**Finding the biaxial strain in the (001) plane that gives Ga (Cmce) a target density**

I wanted to find the biaxial strain in the (001) plane at which Ga (Cmce) has a density of 6.19 g/cm³, give or take 0.02 g/cm³, and used PBEsol in SIESTA to get there. My runs are limited to -4.5, -3, -1.5 and 0 %, with nothing in between.

First I tried 0 %. That gives 5.97 g/cm³. The current value is too low. I went to -1.5 % because stretching a crystal usually lowers its density, and that run returned 6.09 g/cm³.

The straight line through the last two results hits the target around -2.8 %. The closest setting is -3 %, and that gives 6.19 g/cm³. That is within the tolerance, so I stopped there.